At which pressure does the lattice parameter a of ZrTiO4 (P-4m2) come to 3.52 Å, within 0.01 Å? The following runs with PET-OMat-S in UPET settle this. Only the settings 0, 2.5, 5 and 10 GPa can be used for runs.

The search begins with a run at 10 GPa, which gives 3.47 Å. So far the result is too low, and pressure usually shortens the lattice parameters. The search therefore moves to 2.5 GPa, on the side that corrects this, and obtains 3.50 Å.

Fitting a straight line to the last two runs places the target at about −2.5 GPa. We take 0 GPa, the nearest available setting, which yields 3.52 Å. That is close enough to 3.52 Å to fall within the tolerance, and the search stops after three runs.